The aim is to find, among 9 crystals of space group P-4m2, one with a minimum direct gap of 0.775 eV, within 0.080 eV. We calculate the minimum direct gap for one candidate at a time with TPSS in VASP.

Earlier calculations give the mean nearest-neighbour distance of each candidate, listed below.

| candidate | mean nearest-neighbour distance (Å) |
|---|---|
| MgZnS2 | 2.38 |
| Al2SbAs | 2.55 |
| MgHgS2 | 2.50 |
| HfTiN2F2 | 2.11 |
| GaAlSb2 | 2.68 |
| GaAlAs2 | 2.47 |
| InAlSb2 | 2.74 |
| ZrGeO4 | 1.97 |
| GaAlP2 | 2.37 |

In earlier results for crystals of space group P-4m2, the ones with a larger mean nearest-neighbour distance have mostly had a smaller minimum direct gap. We use this to pick the next candidate.

The first candidate is MgZnS2, with a minimum direct gap of 2.797 eV. That is too high, so next comes a crystal with a larger mean nearest-neighbour distance: InAlSb2, at 2.74 Å. It gives 0.567 eV. A straight line through the last two results puts the target at a mean nearest-neighbour distance of about 2.71 Å. Of the crystals left, GaAlSb2 comes nearest (2.68 Å) and gives 0.567 eV. Too low. We move to a smaller mean nearest-neighbour distance and try Al2SbAs (2.55 Å), which gives 0.815 eV. This is the crystal the search was after, found after four runs.